### How the biaxial strain in the (001) plane sets the mean nearest-neighbour distance of SiSn (Cm)

Our target is a mean nearest-neighbour distance of 2.5276 Å for SiSn (Cm), within 0.0010 Å, and the setting to vary is the biaxial strain in the (001) plane. Each run is a GFN1-xTB calculation in tblite. The choice is limited, as the calculations can be carried out only at -1, 0, +1 and +2 %.

The first run, at 0 %, gives 2.5121 Å. Because stretching a crystal usually moves its atoms apart, a value that is too low points towards +1 %. Running that setting yields 2.5204 Å. A linear estimate from the last two runs points to roughly +1.9 %, so the next run is at +2 %, the nearest available, giving 2.5280 Å. That lies within the tolerance, and no further runs are needed.